Calculations with r2SCAN in the unnamed code are used to determine the pressure at which NiO (rock salt) reaches a band gap of 0.79 eV, allowing a deviation of 0.01 eV. Calculations are available only at -2, -1, 0, 0.9, 2.1, 4.5, 9, 15, 22.5 and 30 GPa, so the answer can be given only in terms of these settings.

Starting at 0 GPa, the first run returns 0.82 eV. This value is above the target, and to find out which way to proceed a second run is made at 2.1 GPa, which gives 0.79 eV. This falls within the tolerance around the target of 0.79 eV, so the search closes after two runs.